**Which of the crystals that contain scandium has the wanted density**

Here is a search problem. Which of these 13 crystals that contain scandium has a density of 5.1 g/cm³ to within 0.1 g/cm³? We answer it with VASP at the TPSS level, one candidate after another. We already know the mean atomic mass of every candidate, as listed below.

| candidate | structure | mean atomic mass (u) |
|---|---|---|
| Sc5InN6 | P2/m | 35.3 |
| Sc2GaInO6 | R3 | 37.0 |
| ScN | rock salt | 29.5 |
| YSc2InN4 | R-3m | 43.7 |
| ScNbPb2O6 | Amm2 | 64.8 |
| Sc2ZrPbO6 | R32 | 48.4 |
| ScTaGe2O6 | Amm2 | 46.7 |
| YScTa2O8 | P2 | 52.0 |
| ScNbPb2O6 | Pmm2 | 64.8 |
| ScAlN2 | R-3m | 25.0 |
| ScGa3O6 | Cm | 35.0 |
| ScTaPb2O6 | Fm-3m | 73.6 |
| ScN | P6_3/mmc | 29.5 |

Earlier results for crystals that contain scandium show that those with a higher mean atomic mass mostly have a higher density. We use this to guide the choice. As a first try we take ScNbPb2O6 (Pmm2). The calculated density is 7.7 g/cm³. Too high a result points to a lower mean atomic mass, and Sc2GaInO6, at 37.0 u, is calculated next, yielding 5.3 g/cm³. Drawing a straight line through the last two points, we expect the target near a mean atomic mass of 34.7 u. The closest candidate left is ScGa3O6, at 35.0 u. Its result is 5.1 g/cm³. The result is close enough, so the search can stop here with this crystal.